For ZrHfO4 (Cmmm), we search for the biaxial strain in the (001) plane that gives a volume per atom of 13.475 Å³ within 0.040 Å³. The calculations use PBE in SIESTA 5.4.2. Only the settings -1.5, 0, +1.5 and +3 % are open to calculation.

The search begins at +1.5 %, where the result is 13.212 Å³. The value so far is too low. Since stretching a crystal usually gives it more volume, the next run moves to +3 %, which gives 13.495 Å³. The value falls within the tolerance, and the search concludes here. The runs, interpolated, give about +2.89 % for exactly 13.475 Å³.